For Ba2SrCaTi4O12 (I4/mmm), the biaxial strain in the (110) plane giving a volume per atom of 12.29 Å³ within 0.02 Å³ is located by calculations with rigid-ion Morse in LAMMPS. Calculations are available only at the following settings: -2, -1, 0, +1 and +2 %.

At +1 %, the first run yields 12.40 Å³. It is known that stretching a crystal usually gives it more volume. As the value was too high, the search moved to 0 %, and the result was 12.28 Å³. The deviation from the target is within the tolerance. The search therefore ends.